# Finding the share of Cd replaced by Hg that gives Cd4TeSeS2 (Amm2) a target lattice parameter c

Here I determine, with PET-OMat-S calculations in UPET, the share of Cd replaced by Hg at which Cd4TeSeS2 (Amm2) has a lattice parameter c of 12.3982 Å within 0.0030 Å. Runs were possible only at 0, 25, 50, 75 and 100 %, so the answer is limited to these settings.

At 75 %, the first result is 12.4800 Å.

The value is too high. With only one run the direction is unknown, so I try 25 % next, which gives 12.3923 Å.

The results at 25 % and 75 % bracket the target. At 50 %, between the two, I get 12.3989 Å.

It meets the target of 12.3982 Å within the tolerance, so I made no further runs.

The table below lists all runs described above, in the order I made them.

```json
[
  {"share replaced (%)": 75, "c (Å)": 12.4800},
  {"share replaced (%)": 25, "c (Å)": 12.3923},
  {"share replaced (%)": 50, "c (Å)": 12.3989}
]
```